**A step-by-step search among crystals that contain sodium for a target band gap**

Our task is to find a crystal. It should have a band gap of 4.541 eV, within 0.200 eV. The candidates are 12 crystals that contain sodium, and we calculate them one by one with PBE in SIESTA. Keep in mind how the structures were prepared. They were relaxed earlier with r2SCAN.

We already know the mean atomic mass of each candidate. They are shown in the table below.

```
candidate   structure  mean atomic mass (u)
NaScHf2O6        Amm2                  52.1
Na2Si2O5         Ccc2                  20.2
NaScW2O8          I-4                  47.0
NaLuS2           R-3m                  65.5
NaZr2BiO6        P4mm                  51.0
BaNaTiBiO6      F-43m                  51.3
NaBr             Cmcm                  51.4
NaAg4Sb2         R-3m                  99.7
NaLaZr2O6       Fm-3m                  44.0
NaAlPt3        P6/mmm                 127.0
NaPt3C         P6/mmm                 124.0
NaHf2BiO6        P4mm                  68.5
```

The mean atomic mass is a good guide here. For crystals that contain sodium, earlier results show that a higher mean atomic mass mostly means a smaller band gap. We choose candidates with this in mind.

First we calculate NaPt3C. The result is 0.000 eV.

The result is below what we want. We turn to Na2Si2O5, which has a lower mean atomic mass of 20.2 u. Its calculation gives 4.617 eV.

That is a match. The crystal meets the target of 4.541 eV, and the search ends after two runs.